The question is which pressure gives Ga3Sb2P (P3m1) a lattice parameter a of 4.1481 Å, within a tolerance of 0.0050 Å. Each step is a calculation with PET-OMat-S, carried out in UPET. Because runs can only be performed at 0, 1.5, 3 and 4.5 GPa, the question comes down to choosing among these settings.

Starting at 0 GPa, the calculation returns 4.2264 Å.

So far the result is too high. Physics offers a guide here: pressure usually shortens the lattice parameters. Following that hint, the next run uses 1.5 GPa and yields 4.1860 Å.

A linear estimate from the last two runs points to roughly 2.9 GPa, so the next run uses the nearest available setting, 3 GPa, and yields 4.1502 Å.

That falls inside the tolerance, which brings the search to a close.

Gathered in one place, the runs look like this, listed from first to last.

| pressure (GPa) | a (Å) |
|---|---|
| 0 | 4.2264 |
| 1.5 | 4.1860 |
| 3 | 4.1502 |